Selecting from sheets that contain sulfur by their electron affinities

Which of 8 sheets that contain sulfur has an electron affinity of 4.2 eV, within 0.1 eV? To find out, the electron affinity is calculated with PBE in GPAW for one candidate at a time. The crystal structures had been relaxed beforehand with rev-vdW-DF2. For every candidate the band gap is already known from earlier calculations. The table below collects these values.

| candidate | form | band gap (eV) |
|---|---|---|
| Ge2SeS | 4 layers | 1.11 |
| MoS2 | 2 layers | 1.29 |
| Sc2Ge2S5 | 2 layers | 1.00 |
| MnPtS4 | single layer | 0.62 |
| Ge2Sb2S5 | 2 layers | 0.46 |
| WS2 | 3 layers | 1.25 |
| GePbS3 | single layer | 2.24 |
| GeS | single layer | 1.64 |

Among sheets that contain sulfur, a larger band gap has mostly gone together with a smaller electron affinity in earlier results, and the search makes use of this.

1. The search starts with Ge2Sb2S5. Its electron affinity is 4.9 eV.
2. Above the target as it is, this result calls for a crystal with a larger band gap. The choice falls on Sc2Ge2S5, with 1.00 eV, which gives 5.0 eV.
3. With Sc2Ge2S5, the result departs from the target rather than approaching it. This shows that the band gap is not all that matters, and the search continues. Since the value exceeds the target, the search moves to GeS, whose band gap of 1.64 eV is larger. Its result is 3.3 eV.
4. Fitting a straight line to the last two results gives about 1.30 eV as the band gap for the target. With 1.29 eV, MoS2 is the nearest candidate left, and it comes out at 4.2 eV.

Since this falls within the tolerance, the search is complete and this crystal is the answer.